Which of 11 crystals that contain tungsten has a minimum direct gap of 1.21 eV, within 0.02 eV? The minimum direct gap is calculated with WC in GPAW, one candidate at a time. The crystal structures were relaxed beforehand with PBE+D3(BJ), a different method from the one used for these values.

Below, the candidates are listed with their known mean atomic masses.

| candidate | mean atomic mass (u) |
|---|---|
| WSeS (P-3m1) | 98.3 |
| W4SeS7 (Cm) | 86.6 |
| WSeS (R3m) | 98.3 |
| WMoTeSe3 (P3m1) | 107.4 |
| WTeSe (R3m) | 130.1 |
| W4TeS7 (Cm) | 90.6 |
| W2TeSe3 (P3m1) | 122.0 |
| WMoSe2S2 (P3m1) | 83.6 |
| WMoSe4 (P-6m2) | 99.3 |
| WTeSe (P-3m1) | 130.1 |
| WMo3S8 (P-6m2) | 60.7 |

For crystals that contain tungsten, earlier results suggest that mean atomic mass and minimum direct gap move in opposite directions: a higher mean atomic mass usually means a smaller minimum direct gap. This is how the candidates are chosen.

For W4TeS7, the first candidate, the result is 1.48 eV. Above the target. Next is W2TeSe3, with a mean atomic mass of 122.0 u, which is higher. The calculation gives 1.20 eV. This crystal is the one that was looked for, so the search stops here.